Among 10 films that contain tellurium, we search for one whose electron affinity equals 3.18 eV to within 0.03 eV. Each candidate is calculated in turn with PBEsol in GPAW 26.7.0 with local orbitals. The geometries were taken from an earlier relaxation with r2SCAN.

The band gap of every candidate is already known from earlier calculations and is collected below.

| candidate | crystal structure | film | band gap (eV) |
|---|---|---|---|
| Zn5Te4Se(010) | Cm | 8.5 Å | 1.8 |
| YTeCl(11-20) | P6_3mc | 6.4 Å | 1.5 |
| SnPbTe2(110) | P4/mmm | 6.4 Å | 0.8 |
| Sc2GeTe4(100) | I-4m2 | 8.7 Å | 0.6 |
| ZnCd2Te2Se(010) | Imm2 | 8.8 Å | 1.2 |
| PbTe(010) | NiAs type | 11.6 Å | 0.4 |
| GeSn2Te2Se(11-20) | P3m1 | 4.3 Å | 0.9 |
| Ge2BiSbTe5(010) | Cm | 6.1 Å | 0.9 |
| HgCdTe2(11-20) | P3m1 | 11.5 Å | 0.9 |
| RbInTe2(101) | I4/mcm | 8.5 Å | 1.4 |

Earlier results give a useful pointer here: among films that contain tellurium, those with a larger band gap tend, in most cases, to have a smaller electron affinity.

1. The search starts with Ge2BiSbTe5(010), whose electron affinity is found to be 3.62 eV.
2. Since the value is too high, we move to a crystal with a larger band gap, namely RbInTe2(101) at 1.4 eV. Its result is 3.16 eV.

Since this result falls within the tolerance, this is the crystal that was sought, found after two runs.